The aim is to find the number of layers at which BN (Fmm2) has a minimum direct gap of 4.16 eV (within 0.03 eV), using rev-vdW-DF2 calculations carried out with VASP. At 1, 2, 3 and 4 layers, and at no other setting, runs could be performed.

Starting at 4 layers, the calculation yields 4.05 eV.

At the outermost setting the value already fell short of the target, which leaves settings on one side only. Of these, 2 layers is run next, with a result of 4.35 eV.

Somewhere between 2 layers and 4 layers the target must be reached, and a run at 3 layers gives 4.16 eV.

With this value inside the tolerance, the search is complete.